### Finding a target degree of spin polarisation near the Fermi level among crystals of space group P-3m1 that contain sulfur

Which of 10 crystals of space group P-3m1 that contain sulfur has a degree of spin polarisation near the Fermi level of 45 %, within 2 %? The degree of spin polarisation near the Fermi level is calculated with PBE in VASP 6.6.1, one candidate at a time.

The mean atomic mass of each candidate is already known and is listed below.

| candidate | mean atomic mass (u) |
|---|---|
| VCuS2 | 44.7 |
| ZrVPb2S6 | 74.9 |
| Cs2BaTiS4 | 72.4 |
| Ba2ZrVS6 | 60.9 |
| Sr2ZrVS6 | 51.0 |
| NaVS2 | 34.5 |
| Ce2SO2 | 68.9 |
| TiFeS2 | 42.0 |
| LiVS2 | 30.5 |
| Ca2ZrVS6 | 41.5 |

The choice is guided by a trend seen earlier for crystals of space group P-3m1 that contain sulfur. Those with a higher mean atomic mass mostly show a lower degree of spin polarisation near the Fermi level.

First calculated: VCuS2, giving 92 %. The result is too high. We move to a crystal with a higher mean atomic mass, ZrVPb2S6 (74.9 u), which gives 45 %. This crystal is the one that was looked for, so the search stops here.